Our question: at what biaxial strain in the (0001) plane does the mean nearest-neighbour distance of WMoN2 (P-3m1) reach 2.174 Å, within 0.001 Å? We answer it with PBE calculations in VASP 6.6.1. Keep in mind that we cannot pick any setting we like. Runs exist for -2, -1, 0, +1 and +2 % and nothing else.

We start at 0 %. The result is 2.185 Å. So far the value is too high. Since stretching a crystal usually moves its atoms apart, the search moves to −1 %. That run gives 2.180 Å. A linear estimate from the last two runs puts the target near −2.2 %. We take the closest setting we have, −2 %. The result is 2.174 Å. That meets the tolerance. No further runs are needed.